**Adjusting strain along [0001] under uniaxial stress to reach a specified transverse strain in HfSe2 (CdI2 type)**

Target: a transverse strain of 0.123 % (tolerance 0.010 %) for HfSe2 (CdI2 type), to be reached by adjusting the strain along [0001] under uniaxial stress. Method r2SCAN+D3(BJ), code VASP 6.6.1. Runs are possible at -2, -1, +1 and +2 % only.

A first calculation at +1 % yields -0.047 %. The result so far is too low, and a crystal that is stretched in one direction usually shrinks across it. This points to -2 %. Result: 0.129 %. This matches the target within tolerance. Two runs in total.